This search uses LDA in CP2K to find out at which biaxial strain in the (0001) plane the mean nearest-neighbour distance of Al6AsP5 (P3m1) comes to 2.356 Å, within 0.001 Å. Runs can be done only at -1, 0, +1 and +2 %, and at no other settings.

We start at -1 %, which gives 2.348 Å. The current value is too low. It is known that stretching a crystal usually moves its atoms apart, so +1 % is the sensible next setting. It gives 2.359 Å.

Using a straight line through the two latest runs, the estimate is about +0.5 %. The nearest setting available is 0 %. Result: 2.356 Å. That is within tolerance of the target, so the search stops here after three runs.